## Progress on finding a wanted minimum optical phonon frequency among crystals of space group Pbcn

We calculate the minimum optical phonon frequency of 13 crystals of space group Pbcn one by one with PBEsol in the unnamed code until one reaches 139.07 cm⁻¹ within 6.00 cm⁻¹. The candidates and their mean nearest-neighbour distances, known from earlier calculations, appear in the table.

```
candidate  mean nearest-neighbour distance (Å)
MgH2                                      1.90
TiO2                                      1.87
SnS2                                      2.53
SiO2                                      1.77
In2O3                                     2.14
NbAlO4                                    1.89
TaAlO4                                    1.89
HfO2                                      2.03
GeO2                                      1.88
SnO2                                      2.04
W2C                                       2.10
ZnTe2O5                                   1.92
LaSbO4                                    2.05
```

For crystals of space group Pbcn, earlier results show that the minimum optical phonon frequency mostly falls as the mean nearest-neighbour distance rises, with a larger mean nearest-neighbour distance giving a lower minimum optical phonon frequency. This steers the search.

1. The search begins with SiO2. Its minimum optical phonon frequency is 342.71 cm⁻¹.
2. To bring the value down, we take In2O3, a crystal with a larger mean nearest-neighbour distance of 2.14 Å. The result is 92.23 cm⁻¹.
3. A linear estimate from the last two results suggests a mean nearest-neighbour distance of roughly 2.07 Å. The closest remaining candidate is LaSbO4, with 2.05 Å, whose calculation yielded 46.42 cm⁻¹.
4. Against the rule of thumb, LaSbO4 takes us further from the target. The mean nearest-neighbour distance is clearly not all that counts, and we go on. To bring the value up, we take TiO2, a crystal with a smaller mean nearest-neighbour distance of 1.87 Å. The result is 145.14 cm⁻¹.
5. By linear estimate from the last two results, the target lies near a mean nearest-neighbour distance of 1.88 Å. The closest remaining candidate, GeO2 at 1.88 Å, gives 189.13 cm⁻¹.
6. GeO2 does not follow the rule of thumb: its result moves away from the target. Other factors besides mean nearest-neighbour distance play a part, and we keep searching. We are above the target and move to a larger mean nearest-neighbour distance: SnO2, at 2.04 Å, yields 135.65 cm⁻¹.

This crystal is the one the search looks for, so it ends here.